We ask at which biaxial strain in the (001) plane the mean nearest-neighbour distance of InP (zinc blende) reaches 2.5791 Å, within 0.0010 Å. We answer this with GFN1-xTB calculations in tblite. Calculations are available only at -1.2, 0, +1.2 and +2.4 %.

The first run, at 0 %, gives 2.5872 Å. The result to date is too high. The next step follows from the fact that stretching a crystal usually moves its atoms apart. Setting −1.2 % gives 2.5795 Å. With this result inside the tolerance, the search stops.